To find a formation energy of -0.6211 eV/atom, within 0.0700 eV/atom, among 15 crystals that contain cadmium, we calculate the formation energy of single candidates in turn, with LDA in CP2K 2026.2. Earlier calculations give the following values of volume per atom for the candidates.

```
candidate	structure	volume per atom (Å³)
ZnCd5O6	P-3m1	12.15
Zn2Cd3O5	I4/mmm	11.57
AlInCdO4	R3m	12.00
MnCdTe2	R3m	31.53
MgZn2CdSeS3	Cm	21.74
ZnCdSn2O4	Imm2	15.97
Cd2Sn2TeSe3	P4/mmm	24.87
CdGeO3	R-3	11.06
Zn5CdO6	P3m1	12.14
CdSnH2O4	Pm	9.70
HgCdTe2	R3m	33.76
Mg4ZnCdO6	P2/m	9.91
Zn3CdS4	P3m1	20.01
Cd3Br4F2	I4/mmm	28.94
Cd2SiO4	I4/mmm	10.25
```

Earlier results for crystals that contain cadmium show that those with a larger volume per atom mostly have a higher formation energy. We use this to guide the choice.

We begin with ZnCdSn2O4, for which the calculation gives -1.1706 eV/atom.

The value lies below the target. Moving to a larger volume per atom, we calculate Cd2Sn2TeSe3, whose volume per atom is 24.87 Å³, and get -0.3568 eV/atom.

A straight line through the last two results puts the target at a volume per atom of about 21.98 Å³. Among the crystals left, MgZn2CdSeS3 comes nearest, with 21.74 Å³, and it gives -0.9094 eV/atom.

With three runs completed, the search has found nothing, and it is worth seeing why it stops. The rule guiding the search, applied to the results so far, calls for a volume per atom between 21.74 Å³ and 24.87 Å³ when aiming at -0.6211 eV/atom. No untried candidate falls between those values. The closest we came was -0.3568 eV/atom, for Cd2Sn2TeSe3.